### Search for a target volume per atom among crystals of three elements

Among 16 crystals of three elements, one with a volume per atom of 21.1 Å³ within 0.6 Å³ is sought. Candidates are calculated one after another using PBEsol in CP2K 2026.2.

The following table gives the known mean atomic mass of every candidate.

| candidate | mean atomic mass (u) |
|---|---|
| AlAuTe2 (P-3m1) | 119.79 |
| SnPbO3 (R3m) | 74.78 |
| CdHg3S4 (R3m) | 105.30 |
| TiWC2 (Pmm2) | 63.93 |
| ZrSiO4 (F222) | 30.55 |
| GaAlN2 (P4/mmm) | 31.18 |
| Ba2Nb2O7 (Cmc2_1) | 52.04 |
| TiSi2C3 (P3m1) | 23.34 |
| SrMoO3 (cubic perovskite) | 46.31 |
| Zr2Cu3Ag (P3m1) | 80.16 |
| Au2ICl (R-3m) | 139.07 |
| SnSO (P2_13) | 55.59 |
| TaRuO4 (Cmmm) | 57.67 |
| NbCo2Pt (P4/mmm) | 101.46 |
| In4CuPd (P4/mmm) | 104.87 |
| NbVN2 (Pmm2) | 42.97 |

The choice of candidates rests on a trend seen in earlier results for crystals of three elements, where a higher mean atomic mass mostly comes with a larger volume per atom. The search begins with GaAlN2, whose volume per atom comes out as 9.0 Å³. This is too low, so a crystal with a higher mean atomic mass is taken next: CdHg3S4, whose mean atomic mass is 105.30 u. It gives 25.7 Å³. Following a straight line through the two most recent results leads to a mean atomic mass near 84.88 u. The next candidate is therefore Zr2Cu3Ag, at 80.16 u, giving 16.2 Å³. Joining the two latest results by a straight line gives a mean atomic mass of roughly 93.13 u for the target. Among those left, NbCo2Pt (101.46 u) is nearest, and its result is 12.9 Å³. With NbCo2Pt, the result moves away from the target, which shows that the mean atomic mass is not all that counts. The search is continued. A result below the target calls for a crystal with a higher mean atomic mass. The next candidate, In4CuPd (104.87 u), gives 21.2 Å³. The result matches the target of 21.1 Å³ within the tolerance, so this is the crystal that was looked for.